The question here is at which pressure the volume per atom of K2BaGeO4 (I-4) reaches 16.965 Å³, within 0.200 Å³. We answer it with PBEsol calculations in VASP 6.6.1. Runs can be done at 0, 3, 6 and 12 GPa, but not at any setting in between or beyond.

At 0 GPa, the first result is 19.927 Å³. So far the value is too high. Since pressure lowers the volume per atom, the next setting to try is 3 GPa, which gives 17.806 Å³. That moved in the right direction without getting there, so we go on to 6 GPa and get 16.830 Å³. This result is close enough, so no further runs are needed.